### Picking from crystals that contain zinc by maximum zone-centre phonon frequency without LO shift

Among 11 crystals that contain zinc I want to find one with a maximum zone-centre phonon frequency without LO shift of 647.2 cm⁻¹, within 10.0 cm⁻¹. The maximum zone-centre phonon frequency without LO shift is computed with PBEsol in VASP for one candidate after another. I start from the bulk modulus of the candidates, which is known from earlier calculations:

```
candidate,bulk modulus (GPa)
Zn3HgTe2Se2 (Pmm2),53.80
ZnCd2S3 (Imm2),66.68
Na2Zn (I4/mcm),17.74
Zn3CdF8 (C2/m),98.21
ZnAlAsSe (R3m),68.01
Zn4CdTe2Se3 (R3m),54.30
BaZn2Si2 (I4/mmm),70.96
Zn2Cd3TeS4 (I-4m2),62.02
Mn2ZnAl (P4/mmm),133.03
CaZnAsF (P4/nmm),65.06
Sc4ZnCdO8 (F-43m),156.53
```

Earlier results tell me that, for crystals that contain zinc, the maximum zone-centre phonon frequency without LO shift mostly follows the bulk modulus. This guides which candidate I try next. For Zn4CdTe2Se3, the first candidate, I find 230.4 cm⁻¹. That is too low, so I turn to a crystal with a higher bulk modulus: Sc4ZnCdO8, at 156.53 GPa. It gives 647.9 cm⁻¹. That is within the tolerance, so this is the crystal I was looking for.